The aim here is to find the biaxial strain in the (11-20) plane at which SiC (P6_3mc) has a minimum direct gap of 3.236 eV to within 0.001 eV. We address this with PBEsol in VASP 6.6.1. Runs are available at -1, 0, +1 and +2 % and at no other settings.

Beginning at 0 %, we find 3.234 eV.
The result is below the target, but from one run the direction to take is unclear. A run at +2 % gives 3.040 eV.
We had moved the wrong way, so the next run was placed at −1 %, on the other side. The result is 3.236 eV.
That result lies within the tolerance, and no further runs were needed. The search took three runs in total.